Exercise: which of 10 crystals of space group Pmmm has a Young's modulus of 167 GPa, within 5 GPa? The Young's modulus is calculated one candidate at a time with SevenNet-l3i5 in SevenNet 0.13.0.

The volume per atom of each candidate is known from earlier calculations and is listed below.

```
candidate	volume per atom (Å³)
FeCoNiPd	12.3
MnFe2Pd5Pt4	14.9
Hf2SiSnO8	11.6
Mn3Ni7PdPt	12.2
GaCuAgPt	15.0
Nb3VO8	12.0
Fe3Ni7PdPt	11.9
SiGePb2O8	11.6
InCuAgPt	16.6
AlCuAgPt	14.8
```

Earlier results for crystals of space group Pmmm show that those with a larger volume per atom mostly have a lower Young's modulus. This guides the choice of the next candidate. We begin with InCuAgPt and obtain 76 GPa. The result falls short of the target. We therefore choose MnFe2Pd5Pt4, whose volume per atom is smaller (14.9 Å³), and obtain 203 GPa. Linear estimate from the last two points: a volume per atom of about 15.4 Å³. The closest remaining candidate is GaCuAgPt, at 15.0 Å³, which gives 85 GPa. Result: no crystal found. The target was 167 GPa, and by the guiding rule the volume per atom of a suitable crystal should lie between 14.9 Å³ and 15.0 Å³. None of the candidates not yet tried has volume per atom in this interval. The nearest value obtained was 203 GPa, for MnFe2Pd5Pt4.